Target: a band gap of 1.030 eV within 0.080 eV, among 9 crystals that contain tin. Each candidate was calculated individually with PBE using VASP 6.6.1.

For all candidates, the mean atomic mass is already known and is given in the following table.

```json
[
  {"candidate": "Mg2Sn2As3", "structure": "R3m", "mean atomic mass (u)": 73},
  {"candidate": "SiGe3Sn4N8", "structure": "P1", "mean atomic mass (u)": 52},
  {"candidate": "GeSnPb14", "structure": "Amm2", "mean atomic mass (u)": 193},
  {"candidate": "Ti3Sn3S2O2", "structure": "C2", "mean atomic mass (u)": 60},
  {"candidate": "SnPbB2O6", "structure": "R-3", "mean atomic mass (u)": 44},
  {"candidate": "Si5Ge6Sn", "structure": "Pm", "mean atomic mass (u)": 58},
  {"candidate": "CaZnSn2O6", "structure": "R3", "mean atomic mass (u)": 44},
  {"candidate": "Si3SnC", "structure": "C2/m", "mean atomic mass (u)": 43},
  {"candidate": "Ni2CuAg3Sn2", "structure": "P-4m2", "mean atomic mass (u)": 93}
]
```

For crystals that contain tin, earlier results indicate that the band gap tends to be smaller when the mean atomic mass is higher. This was used to select the next candidate. The calculation for SiGe3Sn4N8, taken first, yields 1.266 eV. The result is too high. The next candidate, Ti3Sn3S2O2, has a higher mean atomic mass (60 u) and gives 0.000 eV. To raise the result, a candidate with a lower mean atomic mass was selected: Si5Ge6Sn, with 58 u. It gives 0.241 eV. The search ended without a match. From the results obtained and the selection rule, the target crystal is expected to have a mean atomic mass between 52 u and 58 u, but none of the untried candidates falls in this interval. The closest value was obtained for SiGe3Sn4N8, at 1.266 eV.